Calculations with PET-OMat-S in UPET are run on one candidate at a time to find which of 11 crystals of two elements has a maximum zone-centre phonon frequency without LO shift of 209 cm⁻¹, within 30 cm⁻¹.

The known mean atomic masses of the candidates are given in the table that follows.

```
candidate   structure  mean atomic mass (u)
FeS2             Pnnm                 39.99
Ge3C            P-6m2                 57.48
Co7Rh            C2/m                 64.43
BiAs              R3m                141.95
Si7C3           I-4m2                 23.26
Ta2W        CdI2 type                181.91
TaB2             R-3m                 67.52
SiC              R-3m                 20.05
FeCo3      Cu3Au type                 58.16
Si5Sn2            R3m                 53.98
LiHg        CsCl type                103.77
```

For crystals of two elements, earlier results show that the mean atomic mass and the maximum zone-centre phonon frequency without LO shift mostly move in opposite directions, with a higher mean atomic mass usually meaning a lower maximum zone-centre phonon frequency without LO shift. This pattern guided which candidates were tried.

The search starts with SiC, whose maximum zone-centre phonon frequency without LO shift comes out at 952 cm⁻¹. Being above the target, this calls for a higher mean atomic mass. The next candidate is therefore BiAs, whose mean atomic mass of 141.95 u leads to 137 cm⁻¹. To bring the value up, the search turns to LiHg, which has a lower mean atomic mass of 103.77 u. Its result is 244 cm⁻¹. The search therefore closed without finding a suitable crystal. Both the rule that guided it and the values obtained so far suggest a mean atomic mass between 103.77 u and 141.95 u, yet none of the candidates still untried lies within those bounds. The value for LiHg, 244 cm⁻¹, was the closest one reached.